### Finding the strain along [010] under uniaxial stress that gives LaInO3 (Pnma) a target minimum direct gap

The question is which strain along [010] under uniaxial stress brings the minimum direct gap of LaInO3 (Pnma) to 2.681 eV within 0.004 eV. I calculate this with PBE in CP2K 2026.2. The available settings are -1.5, -0.75, 0, +0.75 and +1.5 %, and I have no runs between them.

Starting at 0 %, I get 2.651 eV. This is below the target, and one run does not show which way to move. A second run at +0.75 % gives 2.630 eV. The last two runs, joined by a straight line, point to about -1.07 %. I take -0.75 % as the nearest setting and obtain 2.671 eV. The last step went the right way but not far enough, so I go on to -1.5 %. It gives 2.689 eV. None of the available settings gives a result within the tolerance. The target of 2.681 eV sits between the values for -1.5 % and -0.75 %, which are neighbours. Of the two, -1.5 % is closer, at 2.689 eV. Drawing a straight line between them, I estimate the target at about -1.17 %.